Finding the strain along [111] under uniaxial stress that gives GaN (zinc blende) a target volume per atom

The goal is the strain along [111] under uniaxial stress that brings the volume per atom of GaN (zinc blende) to 11.535 Å³, within 0.004 Å³. We calculate with Stillinger-Weber in LAMMPS. The data set contains runs at 0, +0.5, +1 and +1.5 % only.

The first run, at 0 %, gives 11.483 Å³. The value so far is too low. Since stretching a crystal usually gives it more volume, the search moves to +1 %, which gives 11.537 Å³.

That matches the target of 11.535 Å³ within the tolerance, and the search ends after two runs. An interpolation between the runs places the exact value of 11.535 Å³ near +0.963 %.